**PtS (P4_2/mmc) and its elastic constant C33: a scan of pressure**

Runs with PBEsol in VASP 6.6.1 are used to determine the pressure at which PtS (P4_2/mmc) has an elastic constant C33 of 408.2 GPa, within 4.0 GPa. Calculations are available only at 0, 2.5, 5, 7.5 and 10 GPa.

The first run, at 2.5 GPa, gives 347.0 GPa.

As the result is too low and the direction is not yet known, a further run is made at 0 GPa. This gives 326.6 GPa.

A straight line through the last two runs reaches the target at about 10.0 GPa. The nearest available setting is 10 GPa, which gives 407.3 GPa.

This lies within the tolerance, so the search ends here.